The task is to find the biaxial strain in the (0001) plane at which HfSeS (P3m1) has a band gap of 0.88 eV, to within 0.04 eV. The calculations use r2SCAN in GPAW 26.7.0. The atomic positions and cell shapes come from an earlier relaxation with r2SCAN+D3(BJ). Only the following settings are available for runs: -1.5, 0, +1.5 and +3 %.

We begin at +3 % and obtain 1.12 eV. The result at the extreme setting exceeds the target, which leaves settings on a single side. Of these, 0 % is the next to run, and it returns 0.66 eV. The linear estimate from the last two runs is about +1.4 %. The nearest setting we can use is +1.5 %, and it yields 0.90 eV. This result is close enough to the target of 0.88 eV, and we stop here after three runs.